### Search among crystals of space group Pmm2 for a given maximum zone-centre phonon frequency without LO shift

Sought: a crystal, out of 9 crystals of space group Pmm2, whose maximum zone-centre phonon frequency without LO shift is within 20 cm⁻¹ of 294 cm⁻¹. Method: MACE-MPA-0+D3(BJ). Program: MACE. One candidate per run.

Values of the mean nearest-neighbour distance from earlier calculations are given for each candidate in the table below.

```
candidate	mean nearest-neighbour distance (Å)
MgZnI2Br2	2.553
Li2TaNbO6	1.942
ZrTiPb2O6	2.050
Al2In2Bi3P	2.607
TaNb3N4	2.214
Al2Ga4Sb3P3	2.446
Mg2ZrTiO6	1.934
TiCdCl2O2	2.167
ZrGePb2O6	2.010
```

For crystals of space group Pmm2, earlier results indicate that the maximum zone-centre phonon frequency without LO shift is mostly lower when the mean nearest-neighbour distance is larger. This is used to select candidates.

ZrGePb2O6 is taken first. Result: 681 cm⁻¹. Since the result exceeds the target, the search turns to MgZnI2Br2, whose mean nearest-neighbour distance is larger, at 2.553 Å. Its result is 304 cm⁻¹. With a deviation from 294 cm⁻¹ inside the tolerance, this crystal is the one sought.